Calculations with PBEsol in CP2K were run to find the pressure that brings the density of TiSi2GeO8 (P-1) to 4.769 g/cm³, within 0.010 g/cm³. At present, runs can be set up at 0, 4, 8, 12 and 16 GPa only.

With the first setting, 0 GPa, the value is 4.687 g/cm³. It is known that pressure raises the density. As the current value is too low, the next setting is 8 GPa, and it gives 4.833 g/cm³. Drawing a straight line through the last two results puts the target near 4.5 GPa, so the next run is at 4 GPa. It gives 4.762 g/cm³. That is close enough to 4.769 g/cm³, so the search stops after three runs.